Searching crystals that contain calcium for a chosen minimum direct gap

The task is to find which of 9 crystals that contain calcium has a minimum direct gap of 6.876 eV, to within 0.090 eV. Calculations with LDA (VWN) in FLEUR give the minimum direct gap of one candidate at a time. The structures we use had previously been relaxed with a different method, PBEsol.

The table below lists the mean atomic mass of each candidate, which is already known.

```json
[
  {"candidate": "Sr2CaWO6 (Fm-3m)", "mean atomic mass (u)": 49.5},
  {"candidate": "Ca2TeSe (P4/nmm)", "mean atomic mass (u)": 71.7},
  {"candidate": "CaTi2PbO6 (P4/mmm)", "mean atomic mass (u)": 43.9},
  {"candidate": "Ca5Se4O (I4/mmm)", "mean atomic mass (u)": 53.2},
  {"candidate": "BaCaZr2O6 (Amm2)", "mean atomic mass (u)": 45.6},
  {"candidate": "CaSnO3 (R-3)", "mean atomic mass (u)": 41.4},
  {"candidate": "SrCaO2 (P4/mmm)", "mean atomic mass (u)": 39.9},
  {"candidate": "CaZnAsI (Pmm2)", "mean atomic mass (u)": 76.8},
  {"candidate": "SrCa3F8 (Pm-3m)", "mean atomic mass (u)": 30.0}
]
```

Among crystals that contain calcium, a higher mean atomic mass mostly goes with a smaller minimum direct gap, as earlier results show. The search uses this to pick candidates. We begin with CaZnAsI and obtain 1.478 eV. The result falls short of the target. We turn to a crystal with a lower mean atomic mass, SrCa3F8 with 30.0 u, and obtain 6.815 eV. At 6.815 eV, SrCa3F8 lies close enough to 6.876 eV, and two runs complete the search.